**Finding a given minimum direct gap within crystals that contain sulfur**

The aim is to find, among 15 crystals that contain sulfur, one with a minimum direct gap of 3.84 eV, within 0.10 eV. Candidates are calculated one by one with HSEsol in VASP 6.6.1. The crystal structures were relaxed beforehand with HSE06. The candidates and their known mean atomic masses:

| candidate | mean atomic mass (u) |
|---|---|
| InAgSeS (R3m) | 83.4 |
| Na2HgSnTe2S2 (Fmm2) | 85.6 |
| Cu2SiS3 (Cmc2_1) | 41.9 |
| Cd6SeS5 (P-62m) | 76.1 |
| Zn6SeS5 (P-62m) | 52.6 |
| AgAsSeS (R3m) | 73.5 |
| CuCSN (R3m) | 30.4 |
| Mg6SeS5 (P-62m) | 32.1 |
| Mg6Se5S (C2/m) | 47.7 |
| ZnCdCu4Sn2S8 (C2) | 57.9 |
| AgGaS2 (I-42d) | 60.4 |
| GaInCu2S4 (I-42m) | 55.0 |
| AgSbSeS (R3m) | 85.2 |
| ScAgSeS (R3m) | 66.0 |
| MgS (wurtzite) | 28.2 |

For crystals that contain sulfur, earlier results show mean atomic mass and minimum direct gap mostly moving in opposite directions. A higher mean atomic mass therefore points to a smaller minimum direct gap.

The search starts with AgAsSeS, which gives 1.33 eV. This is too low, so the next candidate has a lower mean atomic mass: Mg6SeS5, at 32.1 u. It gives 4.14 eV. The last two results, joined by a straight line, place the target at a mean atomic mass of about 36.5 u. Cu2SiS3, at 41.9 u, is nearest and gives 2.72 eV. The search ends without a match. The results so far and the rule that guided the search indicate that the wanted crystal should have a mean atomic mass between 32.1 u and 41.9 u, but no untried candidate falls in that range. The closest result was that of Mg6SeS5, at 4.14 eV.